Setting the strain along [100] under uniaxial stress for a target mean nearest-neighbour distance in Zr3HfN4 (C2/m)

Calculations with r2SCAN in VASP 6.6.1 are used to find the strain along [100] under uniaxial stress at which the mean nearest-neighbour distance of Zr3HfN4 (C2/m) comes to 2.247 Å, within 0.001 Å. The available runs cover -3, -2, -1 and 0 % and nothing in between.

We start at 0 % and obtain 2.255 Å. The value so far is too high. Since stretching a crystal usually moves its atoms apart, the next setting to try is -2 %, which gives 2.249 Å. A straight line through the last two runs reaches the target at about -2.7 %. The nearest available setting is -3 %, which gives 2.247 Å. With 2.247 Å at -3 %, the target is reached, after three runs.

For reference, the runs appear below in the sequence in which they were made.

```
strain (%),mean nearest-neighbour distance (Å)
0,2.255
-2,2.249
-3,2.247
```